To find the biaxial strain in the (010) plane at which P (Cmce) attains a mean nearest-neighbour distance of 2.2405 Å, within 0.0010 Å, we performed a series of PBE+D3(BJ) calculations with VASP. Since runs are possible only at 0, +0.8, +1.6 and +2.4 %, the answer is restricted to these values.

We began at 0 %, where the calculation yields 2.2232 Å. It is known that stretching a crystal usually moves its atoms apart. As the current result was too low, this pointed to +0.8 % as the next setting, and the run there gave 2.2316 Å. A straight line through the last two results reaches the target at about +1.65 %. The nearest available setting is +1.6 %, which gives 2.2400 Å. This value lies within the tolerance, so the search was complete after three runs.